At which strain along [11-20] under uniaxial stress does the volume per atom of SrBi2O6 (P-31m) reach 16.056 Å³, within 0.005 Å³? Calculations with PBEsol in VASP 6.6.1 answer this. The choice is limited to 0, +1, +2 and +3 %, since runs are possible only there.

The first result, at 0 %, is 16.018 Å³. +1 % comes next and gives 16.053 Å³. It was chosen because the value so far is too low and stretching a crystal usually gives it more volume. This is within the tolerance, so the search ends after two runs.